**Dependence of the mean nearest-neighbour distance of CaO (rock salt) on biaxial strain in the (001) plane**

Calculations with PET-MAD-S 1.6, performed in UPET, are used to determine the biaxial strain in the (001) plane at which CaO (rock salt) attains a mean nearest-neighbour distance of 2.378 Å, within 0.002 Å. Calculations can be carried out only at the following settings: 0, +1, +2 and +3 %.

Starting at 0 %, the calculation gives 2.399 Å. At the limit of the range the value obtained was higher than required. The search therefore moves inward to +2 %, for which the calculation gives 2.377 Å. This result lies within the tolerance, and the search ended. An interpolation between the runs gives about +1.91 % for exactly 2.378 Å.